The task is to find the biaxial strain in the (001) plane at which the band gap of Ta2O5 (Pmmn) reaches 3.63 eV, within 0.01 eV. Each run is an HSE06 calculation in the unnamed code. These calculations start from structures relaxed with another method, PBEsol. Calculations can be performed at 0, +0.75, +1.5 and +2.25 % only.

The first run, at 0 %, gives 3.76 eV.

With the first run at an end of the range and its value too high, only one direction is left to explore. The workflow continues with +0.75 %: 3.63 eV. The target of 3.63 eV is met within the tolerance after two runs.